### Finding a prescribed effective electron mass within crystals of space group Imma

Using PBE in VASP 6.6.1, we calculate the effective electron mass of one candidate after another from 11 crystals of space group Imma until one comes within 0.02 mₑ of 0.29 mₑ.

Previous calculations provide the band gap of each candidate, and the table below gathers them together.

| candidate | band gap (eV) |
|---|---|
| ZnAlInO4 | 2.0 |
| Pb2SeS | 0.4 |
| BaSrCl2F2 | 5.7 |
| BaSnO3 | 0.4 |
| AlGaH6 | 1.1 |
| Ge2SnN4 | 0.5 |
| Mg2SnO4 | 2.5 |
| Hf2SnN4 | 1.5 |
| MgZnGeO4 | 1.8 |
| ZrSnS4 | 0.3 |
| Li2PdP2O7 | 0.9 |

For crystals of space group Imma, previous results indicate that the effective electron mass is mostly larger where the band gap is larger. The search makes use of this when choosing the next crystal.

We start with MgZnGeO4. Its effective electron mass is 0.26 mₑ. Since the value falls short of the target, the next candidate should have a larger band gap. This is ZnAlInO4, at 2.0 eV, which yields 0.24 mₑ. The result for ZnAlInO4 runs against the expected tendency and moves away from the target. Other things besides band gap must play a part, so the search continues. As the result lies below the target, the next choice is Mg2SnO4, with a larger band gap of 2.5 eV. It gives 0.30 mₑ. Since this agrees with 0.29 mₑ, the crystal sought has been found, after three runs.